To find the strain along [0001] under uniaxial stress at which Mo2Te3Se (P3m1) has a band gap of 0.406 eV (within 0.010 eV), I ran a series of rVV10 calculations with the unnamed code. The calculations can only be done at -2, -1, 0, +1 and +2 %, not at values in between.

At 0 %, the first result is 0.537 eV. The result lies above the target, and a second run at +2 % is needed to see which way the value moves. It comes out at 0.639 eV. From a straight line through the last two runs, the target should be met at around −2.6 %. The closest setting is −2 %, and it gives 0.413 eV. That meets the target within the tolerance, so we can stop here.